At which thickness of a film with (110) faces does the mean nearest-neighbour distance of CaO (rock salt) come to 2.245 Å, within 0.008 Å? This is determined from PBE calculations carried out in the unnamed code. The available runs are restricted to 3.4, 6.8, 10.2 and 13.7 Å, and no intermediate settings can be computed.

The first run, at 3.4 Å, gives 2.159 Å.

The search began at an extreme of the available settings. The value obtained there was too low, which leaves only settings on one side. Of these, 10.2 Å is taken next and gives 2.290 Å.

As the runs at 3.4 Å and 10.2 Å lie on either side of the target, the setting 6.8 Å between them is tried next and gives 2.242 Å.

This value meets the target of 2.245 Å within the tolerance, and no further run is needed.